The question is at which strain along [11-20] under uniaxial stress the volume per atom of BeTe (wurtzite) reaches 21.512 Å³, within 0.010 Å³. Calculations with GFN1-xTB in tblite answer it. Calculations are available only at -0.75, 0, +0.75 and +1.5 %, so the answer must be chosen from these settings.

Starting at 0 % gives 21.417 Å³.
The value so far is too low. Since stretching a crystal usually gives it more volume, the next run uses +0.75 %, which gives 21.511 Å³.
The result is within the tolerance, which ends the search after two runs.